## Tuning the density of states near the Fermi level of PtSnSe2S2 (P3m1) by share of Se replaced by Te

Which share of Se replaced by Te gives PtSnSe2S2 (P3m1) a density of states near the Fermi level of 0.225 states/eV per atom, within 0.007 states/eV per atom? Runs with PBE+D3(BJ) in VASP 6.6.1 are used to find it. Runs are available only at 37.5, 50, 87.5 and 100 %.

Starting at 50 %, the calculation gives 0.252 states/eV per atom. The result is too high. To learn the direction, a second run is made at 100 %. It gives 0.376 states/eV per atom. The last two runs, joined by a straight line, point to about 39 %. The next run is at 37.5 %, the nearest setting. It gives 0.226 states/eV per atom. The search finished after three runs. The last result is within the tolerance.